## Search for a given effective electron mass in crystals that contain tin

One candidate at a time, RPBE runs in SIESTA look for a crystal among 10 crystals that contain tin with an effective electron mass of 0.18 mₑ, within 0.01 mₑ. Structures come from an earlier relaxation with PBEsol. Earlier calculations already provide the minimum direct gaps of the candidates, shown here:

| candidate | minimum direct gap (eV) |
|---|---|
| CdSnO3 (R32) | 0.8 |
| HfSnPb2O6 (P4mm) | 2.7 |
| Sn3N4 (I-43d) | 0.5 |
| ZrSnPb2O6 (P4mm) | 2.7 |
| Ca2HfSnO6 (Pmm2) | 3.4 |
| CdSnO3 (R-3) | 1.4 |
| Sc2ZnSnO6 (P-6m2) | 0.7 |
| ZnSnO3 (R-3) | 1.8 |
| SrCaSn2O6 (P4/mmm) | 1.5 |
| BaSn2PbO6 (Pmm2) | 1.6 |

Since a larger minimum direct gap has mostly meant a larger effective electron mass for crystals that contain tin in earlier results, the next candidate is picked by its minimum direct gap. SrCaSn2O6 comes first. Its effective electron mass is 0.20 mₑ. The result is too high. Next comes CdSnO3 (R-3), whose minimum direct gap is smaller (1.4 eV). It gives 0.18 mₑ. This crystal fits the target, so the search stops here.